Among 9 crystals that contain nitrogen, the search looks for one whose effective hole mass comes to 0.474 mₑ, give or take 0.020 mₑ, calculating candidates one by one with mBJ in VASP 6.6.1. Before these calculations, the crystal structures had been relaxed with a different method, r2SCAN. For every candidate, the minimum direct gap is known from previous calculations, as the following table shows.

```
candidate    structure  minimum direct gap (eV)
TaAgN2            R-3m                     1.74
YScIn2N4          P4mm                     1.64
Ta3NbN4             C2                     1.00
Ti5SiN8          F-43m                     1.14
Al2BN3            P3m1                     5.50
Al3Ga3In2N8         Pm                     2.04
ScGa5N6             R3                     3.39
AlGaIn3N5          R3m                     1.22
Sc2AlGa2N5        C2/m                     2.43
```

Among crystals that contain nitrogen, the minimum direct gap and the effective hole mass tend to rise together in earlier results, so a larger minimum direct gap points to a larger effective hole mass. This helps decide where to look.

To start with, YScIn2N4 is calculated and gives 0.807 mₑ. That is too high, so the next candidate should have a smaller minimum direct gap: Ta3NbN4, with 1.00 eV. It gives 0.220 mₑ. Drawing a straight line through the two latest results suggests a minimum direct gap of roughly 1.28 eV. The nearest remaining candidate is AlGaIn3N5, at 1.22 eV, which yields 0.464 mₑ. This is within the tolerance of the target value, so this crystal is the answer.